**Which strain along [11-20] under uniaxial stress brings the volume per atom of Eu2TeO (R-3m) to a set value?**

Which strain along [11-20] under uniaxial stress gives Eu2TeO (R-3m) a volume per atom of 24.08 Å³, to within 0.01 Å³? Runs with MACE-MPA-0 in MACE settle the question. For this task, you pick your runs from 0, +0.8, +1.6 and +2.4 % and from nothing else.

A first calculation at 0 % gives 24.00 Å³. The current value is too low. From physics we know that stretching a crystal usually gives it more volume, so +1.6 % is the sensible next choice. It yields 24.09 Å³. The value is within the tolerance, and the search ends after two runs. The interpolated setting for exactly 24.08 Å³ is about +1.422 %.